**Screening of crystals that contain indium by band gap**

Sought: a crystal among 9 crystals that contain indium whose band gap is 0.52 eV, within 0.06 eV. The band gap is obtained with WC in FLEUR MaX-R8.1, for one candidate at a time. The structures used here were obtained beforehand by relaxation with r2SCAN.

For all candidates, the mean atomic mass is known beforehand. The values are listed below.

| candidate | structure | mean atomic mass (u) |
|---|---|---|
| In3SbAsP | Pm | 95.4 |
| YIn | CsCl type | 101.9 |
| AlInS3 | R3c | 47.6 |
| Sc2AlInN4 | Cmmm | 36.0 |
| Al2GaInS6 | R3 | 43.1 |
| LuScIn2N4 | P2/m | 63.2 |
| InP | wurtzite | 72.9 |
| In2Pd | antifluorite | 112.0 |
| InBN2 | P-4m2 | 38.4 |

The choice was guided by earlier results for crystals that contain indium, in which the band gap is mostly smaller where the mean atomic mass is higher.

The calculation for the first candidate, In2Pd, yields 0.00 eV. With the result too low, In3SbAsP is taken next, as its mean atomic mass of 95.4 u is lower. It gives 0.00 eV. Since the value is too low, a candidate with a lower mean atomic mass is chosen. InP (72.9 u) gives 0.52 eV. The target of 0.52 eV is matched within the tolerance by this crystal, and the search was closed after three runs.